This memo records a search for the biaxial strain in the (10-10) plane at which TeO3 (R-3c) reaches a maximum zone-centre phonon frequency without LO shift of 804.0 cm⁻¹, give or take 2.0 cm⁻¹. All runs use PBEsol in the unnamed code. For this check, calculations are possible at -1.6, -0.8, 0, +0.8 and +1.6 % only, and I cannot add intermediate settings.

My first setting was 0 %, which gives 786.9 cm⁻¹. Too low. A single run gives no direction, so I added a run at -1.6 % and got 802.8 cm⁻¹. That meets the target within tolerance. I ended the search after two runs.